At which biaxial strain in the (100) plane does the mean nearest-neighbour distance of GaCo2CuO4 (C2/m) come to 1.9119 Å, within 0.0007 Å? This is determined by calculations with PET-MAD-S 1.6 in UPET. Calculations are restricted to the settings 0, +0.8, +1.6 and +2.4 %.

A first run at 0 % gives a value of 1.9074 Å. The result so far is too low, and stretching a crystal usually moves its atoms apart. On that basis the search continues with +0.8 %, which returns 1.9122 Å.

This agrees with the target within tolerance, which ends the search. An interpolation between the runs places exactly 1.9119 Å at about +0.750 %.